Using PBE in VASP 6.6.1, runs at several settings of biaxial strain in the (100) plane are made until the density of Ba2TaBiO6 (Pmm2) lies within 0.02 g/cm³ of 6.58 g/cm³. Results can be obtained for 0, +1.5, +3 and +4.5 %, and for no other settings.

At 0 %, the first run gives 6.91 g/cm³.

Known from physics: stretching a crystal usually lowers its density. With the current value too high, the search moves to +1.5 % and obtains 6.75 g/cm³.

From the last two runs, a linear estimate gives about +3.1 %. Of the settings available, +3 % is nearest: 6.59 g/cm³.

The run at +3 % gives 6.59 g/cm³ and so meets the target. The search needed three runs.